**Search over share of Ga replaced by In for a given lattice parameter a in Ga6Sb5As (Cm)**

At which share of Ga replaced by In does the lattice parameter a of Ga6Sb5As (Cm) reach 19.3107 Å, within 0.0700 Å? This is answered with r2SCAN calculations in VASP. The accessible settings are limited to 0, 16.7, 50, 83.3 and 100 %, and no intermediate values can be run.

At 16.7 %, the first run gives 18.8379 Å. Too low so far. With only one run the direction is unknown, so 83.3 % is tried next and gives 19.7066 Å.

Drawing a straight line through the last two results points to about 53 %. At 50 %, the nearest setting available, the result is 19.3458 Å. After three runs, the search ends at 50 %, where the result of 19.3458 Å meets the target of 19.3107 Å.